For Ba2ZrSnO6 (P4/mmm), a mean nearest-neighbour distance of 2.22 Å is targeted, with a tolerance of 0.01 Å. The biaxial strain in the (100) plane is varied, and each setting is calculated with WC in SIESTA 5.4.2. Only the settings -1.5, 0, +1.5 and +3 % are accessible in the calculations.

The search begins at +1.5 %, which gives 2.26 Å.

The value obtained so far was too high. It is known that stretching a crystal usually moves its atoms apart. The next run therefore used -1.5 %, on the side this points to. It gave 2.22 Å.

This result lies within the tolerance, so the search ends here.